Calculations with LDA in CP2K 2026.2 were performed for one candidate at a time, to identify which of 9 crystals that contain lead has a bulk modulus of 48.40 GPa within 2.00 GPa.

Values of the mean nearest-neighbour distance from earlier calculations are collected below for all candidates.

| candidate | structure | mean nearest-neighbour distance (Å) |
|---|---|---|
| Pb2SeS | P4/mmm | 2.95 |
| PbTiO3 | P4mm | 1.98 |
| La3Pb | Cu3Au type | 3.52 |
| Si3PbC4 | P3m1 | 1.89 |
| Hg3PbSe4 | P-43m | 2.68 |
| LaPb3 | Cu3Au type | 3.41 |
| YCu2Pb | Heusler | 2.84 |
| Pb3SeS2 | I4/mmm | 2.90 |
| Cd3PbS4 | Pm-3m | 2.75 |

Earlier results for crystals that contain lead show that those with a larger mean nearest-neighbour distance mostly have a lower bulk modulus. This trend guided the choice of candidates.

For Si3PbC4, the first candidate, the calculated bulk modulus is 191.56 GPa. Too high. Moving to a larger mean nearest-neighbour distance, the next candidate is La3Pb (3.52 Å), which yields 48.46 GPa. With this result within the tolerance, the search is complete. It required two runs.